**Which of the crystals that contain germanium has the maximum zone-centre phonon frequency without LO shift we are after**

The question was which of 11 crystals that contain germanium has a maximum zone-centre phonon frequency without LO shift of 464.2 cm⁻¹, within 20.0 cm⁻¹. I calculated the maximum zone-centre phonon frequency without LO shift one candidate at a time with GFN1-xTB in tblite 0.8.0.

For each candidate, the volume per atom is known from previous calculations:

```
candidate           volume per atom (Å³)
Si3Ge4Sn (P-43m)                   24.07
SiGe3Sn6 (R3m)                     29.48
HfSi4GeN8 (F-43m)                   9.89
Si3Ge7 (Cm)                        23.56
Si5GeN8 (Pm)                       11.56
SiGe (Pmma)                        23.10
SiGe3 (P-3m1)                      23.73
Si4Ge2PbC3 (I-4m2)                 16.28
Si3Ge2Sn5 (R3m)                    27.86
Si7Ge3 (R3m)                       22.57
Si3Ge3Sn2 (Pm)                     25.08
```

To choose, I relied on what earlier results show for crystals that contain germanium: where the volume per atom is larger, the maximum zone-centre phonon frequency without LO shift is mostly lower.

1. First up was Si3Ge3Sn2, with a result of 406.6 cm⁻¹.
2. To bring the value up, I chose SiGe, with a smaller volume per atom of 23.10 Å³, and it gave 433.0 cm⁻¹.
3. The last two results, joined by a straight line, point to a volume per atom of about 20.76 Å³. Among those left, Si7Ge3 is closest with 22.57 Å³. Its result was 438.3 cm⁻¹.
4. With the result too low, Si4Ge2PbC3 came next because of its smaller volume per atom (16.28 Å³). It gave 560.5 cm⁻¹.

The search has come to an end without a match. Going by the results so far and the rule that guided the search, the crystal we want should have a volume per atom between 16.28 Å³ and 22.57 Å³, but none of the untried candidates falls in that range. The closest I got was Si7Ge3, at 438.3 cm⁻¹.